The task is set for AlInCdO4 (R3m). At which strain along [11-20] under uniaxial stress does its density come to 6.168 g/cm³, within 0.004 g/cm³? Calculations with PBEsol in VASP 6.6.1 are used to answer this. No settings other than -2, -1, 0, +1 and +2 % can be used for the runs.

The starting point is -2 %. There, 6.192 g/cm³ is found.

The present value is too high. The side to search is set by a known relation: stretching a crystal usually lowers its density. Accordingly -1 % is used. It yields 6.170 g/cm³. With this, the tolerance is met after two runs. No further runs are made.